Find the biaxial strain in the (001) plane at which GaSb (zinc blende) has a density of 5.45 g/cm³, within 0.01 g/cm³. The runs use PBEsol in VASP 6.6.1. The available settings are limited to -1, 0, +1 and +2 %.

Run 1, at +1 %, gives 5.51 g/cm³.

With the value too high and given that stretching a crystal usually lowers its density, the search moves to +2 %. Result: 5.45 g/cm³. The result meets the target 5.45 g/cm³ within the tolerance, so no further run is needed.